Target: a minimum optical phonon frequency of 191.50 cm⁻¹, within 6.00 cm⁻¹, among 10 crystals with the antifluorite structure. Each candidate is calculated in turn with LDA in SIESTA 5.4.2.

Earlier calculations provide the mean nearest-neighbour distances below for the candidates.

| candidate | mean nearest-neighbour distance (Å) |
|---|---|
| Mg2Pd | 2.680 |
| In2Pd | 2.732 |
| In2Cd | 2.920 |
| Pd2Si | 2.429 |
| Mg2Ni | 2.592 |
| Al2Co | 2.407 |
| Co2P | 2.191 |
| In2Pt | 2.744 |
| Pt2Si | 2.445 |
| Ni2Si | 2.252 |

In crystals with the antifluorite structure, earlier results link a larger mean nearest-neighbour distance mostly to a lower minimum optical phonon frequency. This trend guides which candidate comes next.

First, Al2Co is calculated: 287.09 cm⁻¹. This is too high, so a crystal with a larger mean nearest-neighbour distance is next: In2Pd, at 2.732 Å. It gives 137.03 cm⁻¹. The last two results, joined by a straight line, point to a mean nearest-neighbour distance of about 2.614 Å. The nearest candidate left is Mg2Ni (2.592 Å), which gives 209.17 cm⁻¹. A straight line through the last two results puts the target at a mean nearest-neighbour distance of about 2.626 Å. Of those left, Mg2Pd comes nearest (2.680 Å) and gives 194.87 cm⁻¹. The search ends with Mg2Pd, whose value of 194.87 cm⁻¹ meets the target, after four runs.